In this example we search 14 crystals of three elements for one with a volume per atom of 24.19 Å³, within 0.70 Å³. Each candidate's volume per atom is calculated in turn with PBE in CP2K. We can make use of the mean atomic mass, which is known for every candidate and given in this table.

```
candidate	mean atomic mass (u)
MgTiO3 (cubic perovskite)	24.0
RbAu3O2 (P-3m1)	118.1
ZrTi4N5 (Immm)	35.3
AlGa2Sb3 (Imm2)	88.6
LuYS3 (R32)	72.0
Co3NiSi4 (R3)	43.5
TiVO4 (Cm)	27.1
Ti2Si3Ge (C2)	42.1
Mg3ZnO4 (Pm-3m)	25.3
Co2PdSi6 (P-3m1)	43.6
Ta3NbC4 (Pmm2)	85.5
LuPt2Si2 (I4/mmm)	124.3
TiAl4Ni (Amm2)	35.7
CdPtPb (half-Heusler)	171.6
```

In earlier results for crystals of three elements, the mean atomic mass and the volume per atom mostly rise together, with a higher mean atomic mass going with a larger volume per atom. This tells us which candidate to pick.

The first candidate is Mg3ZnO4. Its volume per atom comes out as 9.94 Å³.

Since the value is too low, we look for a higher mean atomic mass. LuPt2Si2 has 124.3 u, and its result is 17.05 Å³.

That falls short of the target, so we choose a candidate with a higher mean atomic mass, namely CdPtPb at 171.6 u. The calculation gives 24.45 Å³.

The result is near enough to 24.19 Å³, and this crystal is the one we wanted.